## Sc3Ga2N5 (I4/mmm): volume per atom as a function of share of Ga replaced by Y

The question is at which share of Ga replaced by Y the volume per atom of Sc3Ga2N5 (I4/mmm) reaches 12.5 Å³, within 0.1 Å³. Calculations with PBEsol in Quantum ESPRESSO answer it. The permitted settings are 0, 25, 50, 75 and 100 %. Runs at other settings are not possible.

The search starts at 50 %. The value there is 11.6 Å³. The value is too low. One run gives no direction. The second run, at 75 %, yields 12.1 Å³. Drawing a straight line through the last two results gives about 95 %. The closest setting available is 100 %. It yields 12.5 Å³. The result matches the target of 12.5 Å³ within the tolerance. The search stops after three runs.

The following table records each run described above, from first to last.

| share replaced (%) | volume per atom (Å³) |
|---|---|
| 50 | 11.6 |
| 75 | 12.1 |
| 100 | 12.5 |